We have 8 crystals that contain gallium, and we want to find one with a transverse speed of sound of 1.8 km/s, within 0.1 km/s. The transverse speed of sound is calculated with HISS in the unnamed plane-wave code, one candidate at a time. To guide the search, we can use the mean atomic mass, which is known for all candidates. Here it is:

```
candidate      structure  mean atomic mass (u)
Ga2CuAgTe2SeS         P1                 84.64
Ga2CuAgTe2S2          C2                 78.77
Mg2GaAgTe4         I-42m                 92.08
BaMgGa3            I-4m2                 74.16
LiGaSe2            I-42d                 58.65
GaInAg2TeSe3          P1                 95.60
Y3GaO              Pm-3m                 70.49
LiGa2AgSe4           I-4                 71.27
```

When we choose among the candidates, a pattern from earlier results helps. In crystals that contain gallium, those with a higher mean atomic mass mostly have a lower transverse speed of sound.

We start with Ga2CuAgTe2SeS, whose transverse speed of sound comes out as 2.1 km/s. The result is above the target. Moving to a higher mean atomic mass leads to Mg2GaAgTe4, whose mean atomic mass is 92.08 u. The calculation gives 1.8 km/s. This falls within the tolerance, so the search is complete after two runs, and this crystal is our answer.